The task is to find the strain along [0001] under uniaxial stress at which TaNbCN (P3m1) has a Fermi velocity of 3.635 ×10⁵ m/s, within 0.010 ×10⁵ m/s. Each trial is an RPBE calculation in SIESTA. Before these calculations were made, each structure was relaxed using r2SCAN. The calculations can be carried out only at the following settings: -2.4, -1.2, 0, +1.2 and +2.4 %.

A first calculation at 0 % yields 3.760 ×10⁵ m/s. The value is above the target. One run alone does not show the direction to move in, so we try -2.4 % next and obtain 3.861 ×10⁵ m/s. A linear estimate from the last two runs puts the target at roughly +3.0 %. The nearest setting we can use is +2.4 %, and there the result is 3.633 ×10⁵ m/s. That result is close enough to the target of 3.635 ×10⁵ m/s, and the search ends after three runs.